# Which of the crystals that contain aluminium has the wanted bulk modulus

Which of 12 crystals that contain aluminium has a bulk modulus of 51 GPa, within 5 GPa? The bulk modulus is calculated for one candidate at a time, with PBEsol in the unnamed plane-wave code.

We start from earlier calculations. They give the following volume per atom for the candidates.

| candidate | structure | volume per atom (Å³) |
|---|---|---|
| Al3In5Sb6AsP | Pm | 30.30 |
| AlInS3 | R3c | 19.25 |
| Al2AsP | Pmn2_1 | 21.61 |
| TiAlW2 | P4/mmm | 15.43 |
| Al2In2SbAsP2 | Pmm2 | 25.40 |
| AlGa5SbAs5 | P3m1 | 23.66 |
| TaAl2Rh | P4/mmm | 14.97 |
| Al4GaN5 | R3m | 10.66 |
| Y6Al2N | Fm-3m | 23.75 |
| Al3CuAg | P3m1 | 15.99 |
| GaAl3As4 | P3m1 | 22.79 |
| Al5Fe3 | P4/mmm | 12.23 |

Earlier results for crystals that contain aluminium show a trend. Those with a larger volume per atom mostly have a lower bulk modulus. This guides the choice.

1. We start with TaAl2Rh. The result is 182 GPa.
2. The value is above the target. Next is Al3In5Sb6AsP, with a larger volume per atom of 30.30 Å³. It gives 49 GPa.

The result matches 51 GPa within the tolerance. The search among the crystals stops here.